For 14 crystals of three elements I look for a Debye temperature of 516.9 K, allowing 20.0 K. The Debye temperature is calculated in MACE with MACE-MPA-0, one candidate after another.

For each candidate, the table gives its volume per atom from earlier calculations.

| candidate | volume per atom (Å³) |
|---|---|
| ZrGeO4 (P2/c) | 12.8 |
| NbNiPt (Imm2) | 14.8 |
| ZrTi4N5 (Immm) | 10.2 |
| Sn2SeO3 (R-3m) | 17.6 |
| Ta2RuW (P4/mmm) | 16.5 |
| W2MoSi6 (C222) | 13.4 |
| AlGaSe3 (Cc) | 25.9 |
| NiPd7B4 (Cm) | 12.7 |
| ZrZn2Ga (P4/mmm) | 16.8 |
| Co4Ni3Mo (P-4m2) | 11.4 |
| SbBrO2 (P4/mmm) | 20.9 |
| Si2Bi2O7 (Fd-3m) | 11.2 |
| Al2CuPt2 (P3m1) | 16.1 |
| NbAlO4 (C2/m) | 12.3 |

The choice is guided by a trend seen earlier for crystals of three elements. Where the volume per atom is larger, the Debye temperature is mostly lower.

Al2CuPt2 comes first and gives 267.7 K.

To bring the value up I take ZrTi4N5, whose volume per atom of 10.2 Å³ is smaller. It yields 751.0 K.

A linear estimate from the last two results places the target near a volume per atom of 13.1 Å³. The closest remaining candidate is ZrGeO4 (12.8 Å³). It gives 362.4 K.

Drawing a straight line through the two latest results, I expect the target at a volume per atom of roughly 11.8 Å³. Among those left, Co4Ni3Mo, at 11.4 Å³, is nearest, and I obtain 516.3 K.

This crystal fits 516.9 K, and it ends the search after four runs.